For SiGeO4 (C2/m), we search for the pressure that gives a mean nearest-neighbour distance of 1.808 Å, with a tolerance of 0.001 Å. The calculations use MACE-MPA-0 in MACE 0.3.16. Calculations are limited to this set: 0, 1.5, 3 and 6 GPa.

The first run, at 3 GPa, gives 1.813 Å. We know that pressure usually brings the atoms closer together. With the current value too high, that points towards 6 GPa, and the run there gives 1.808 Å. The result lies within the tolerance, which completes the search.